The search looks among 13 crystals that contain manganese for one with a bulk modulus of 51.59 GPa, within 4.00 GPa. Each candidate is calculated in turn with MACE-MPA-0 in MACE. For each candidate, the volume per atom was calculated earlier. These values appear below.

```
candidate   structure  volume per atom (Å³)
Mn3Fe5          Im-3m                  11.2
Mn2ZnCdTe4         Pm                  33.1
Y2Mn2AlSb        Amm2                  21.5
Mn2NiPdSb2        R3m                  18.7
MnAg2SnS4       I-42m                  23.9
MnFe2Ni        P4/mmm                  11.2
Mg6MnO8         Fm-3m                  10.3
Mn3Al2Re         Amm2                  12.6
YMn6Si4Ge2     P6/mmm                  13.8
Mn2ReSnC       P4/mmm                  12.8
VMn2BiO7           Cm                  12.9
ScVMnCo          P4mm                  13.6
MnNi2Sb       Heusler                  14.1
```

Earlier results for crystals that contain manganese suggest a rule. A larger volume per atom mostly comes with a lower bulk modulus. Candidates were chosen with this in mind. Mn3Al2Re is calculated first. Its bulk modulus comes out as 170.30 GPa. This exceeds the target. Mn2ZnCdTe4 is chosen next, since its volume per atom of 33.1 Å³ is larger. The result is 38.29 GPa. This falls short of the target. MnAg2SnS4 is chosen next, since its volume per atom of 23.9 Å³ is smaller. The result is 51.81 GPa. The crystal meets the condition. The search took three runs.